Solving for biaxial strain in the (100) plane: the strain normal to the plane of Cu6SbAsS8 (Pm)

Which biaxial strain in the (100) plane yields a strain normal to the plane of -0.746 % (within 0.100 %) for Cu6SbAsS8 (Pm)? We answer with PBE calculations in VASP 6.6.1. Runs are possible at -2.4, -1.2, +1.2 and +2.4 %, and at no other setting.

We begin with -2.4 %. The result is 1.537 %. The current result is too high. We use the fact that a crystal that is stretched in a plane usually gets thinner across it and choose -1.2 % as the next setting. This run gives 0.738 %. The last two runs, joined by a straight line, reach the target near +1.0 %. The run at +1.2 %, the nearest setting, returns -0.704 %. The result meets the target -0.746 % within the tolerance, and we stop here after three runs.